**Target volume per atom of Si3N4 (P6_3/m): scan over biaxial strain in the (0001) plane**

The aim was to find the biaxial strain in the (0001) plane at which the volume per atom of Si3N4 (P6_3/m) reached 10.69 Å³, within 0.02 Å³. This was answered with PET-OMat-S calculations in UPET. Runs were possible only at the following settings: 0, +0.75, +1.5 and +2.25 %.

At +1.5 %, the first run gave 10.87 Å³. The result up to this point was too high, and stretching a crystal usually gives it more volume. The search therefore went on with +0.75 %, which gave 10.74 Å³. The last step had gone the right way but not far enough, so the next run was made further on, at 0 %. It gave 10.62 Å³. The search ended without a match. The settings 0 % and +0.75 % are neighbours, and their results bracketed 10.69 Å³, yet both fell outside the tolerance. The nearest was +0.75 %, at 10.74 Å³. Linear interpolation between them placed the target at about +0.44 %.